Using PBEsol in VASP, I searched for the biaxial strain in the (001) plane at which AlIn4N5 (C2/m) has a volume per atom of 11.63 Å³, with a tolerance of 0.03 Å³. In practice, runs were possible at the following settings and no others: -2, -1, 0, +1 and +2 %.

A first run was made at 0 %, and the result is 11.76 Å³. It is known that stretching a crystal usually gives it more volume. As the result up to this point was too high, this pointed towards -2 %, which gave 11.48 Å³. The last two runs, joined by a straight line, point to about -0.9 %. At -1 %, the closest setting to that, the value is 11.62 Å³. This lies close enough to the target of 11.63 Å³, and the search was therefore stopped after three runs.